The goal is an effective hole mass of 1.28 mₑ, within 0.04 mₑ. We test 11 crystals of four elements one by one, using AM05 in SIESTA.

Earlier calculations give the band gap of each candidate:

| candidate | structure | band gap (eV) |
|---|---|---|
| KLaZr2O6 | I-42m | 3.60 |
| LiInTeSe | I2_12_12_1 | 1.52 |
| CsMg4As2P | P4/mmm | 1.40 |
| AlGa3SbAs3 | Cm | 0.35 |
| Ga8SbAsP6 | Cm | 0.59 |
| Al6GaAs6P | Cm | 1.47 |
| Ba2ZrTiO6 | Fm-3m | 2.30 |
| MgZnSiO4 | Imma | 3.13 |
| YScAl2O6 | R32 | 4.06 |
| Y2AlGaN4 | I-4 | 2.54 |
| MgCd3Te2Se2 | P3m1 | 0.61 |

The choice follows a trend from earlier results for crystals of four elements: where the band gap is larger, the effective hole mass is mostly larger.

1. We start with CsMg4As2P. It gives 1.04 mₑ.
2. Below the target, the search moves to a larger band gap and takes Ba2ZrTiO6 (2.30 eV). This gives 1.15 mₑ.
3. By a straight line through the last two points, the target lies near a band gap of 3.36 eV. We take MgZnSiO4, with 3.13 eV, and obtain 1.13 mₑ.
4. For MgZnSiO4, the value went the wrong way. The band gap alone does not decide the result. We continue. Since the value is too low, we try KLaZr2O6. Its band gap of 3.60 eV is larger. The result is 1.30 mₑ.

The result for KLaZr2O6 is 1.30 mₑ, within the tolerance. The search needed four runs.